Which of these 13 crystals that contain bromine has a linear thermal expansion coefficient at 300 K of 22.7 ×10⁻⁶/K, within 1.0 ×10⁻⁶/K? I calculated the linear thermal expansion coefficient at 300 K with PET-OMAD-S in UPET, one candidate at a time.

I collected the bulk modulus of the candidates from earlier calculations in this table:

| candidate | bulk modulus (GPa) |
|---|---|
| Ca2BrN (R-3m) | 57.63 |
| Rb4Br3Cl (Pm-3m) | 14.71 |
| Ba2BrN (R-3m) | 37.70 |
| Sr2BrN (R-3m) | 47.99 |
| Na4I3Br (Pm-3m) | 16.85 |
| SrBr2 (fluorite) | 30.26 |
| Na2BrCl (P4/mmm) | 22.84 |
| Sr4H4BrCl3 (I4mm) | 40.48 |
| K4BrCl3 (Pm-3m) | 17.30 |
| BaSr3Br2N2 (Pm) | 44.14 |
| Ba2CuBrO2 (R-3m) | 43.32 |
| RbKBr2 (P4/mmm) | 14.35 |
| Ca2PBr (R-3m) | 36.43 |

For crystals that contain bromine, earlier results point to a pattern: a higher bulk modulus usually comes with a smaller linear thermal expansion coefficient at 300 K. That is what I went by here. The search starts at RbKBr2, whose linear thermal expansion coefficient at 300 K is 41.9 ×10⁻⁶/K. Above the target, so I went to a higher bulk modulus. Ca2PBr (36.43 GPa) gives 22.9 ×10⁻⁶/K. That is close enough to 22.7 ×10⁻⁶/K, so the search ends with this crystal.